### Finding the thickness of a film with (10-10) faces at which ZnSe (wurtzite) has the wanted mean nearest-neighbour distance

We want to find the thickness of a film with (10-10) faces at which the mean nearest-neighbour distance of ZnSe (wurtzite) comes to 2.3718 Å, to within 0.0010 Å, using PBEsol calculations in VASP. The calculations can be done at 3.4, 6.9, 10.3 and 13.8 Å and at no other settings.

The search begins at 3.4 Å, with a result of 2.3686 Å. The first run already used the setting at the end of the range, and its value came out too low. Only settings on one side remain, so the next run used 6.9 Å, which gave 2.3715 Å. That result falls inside the tolerance, and the search ends after two runs.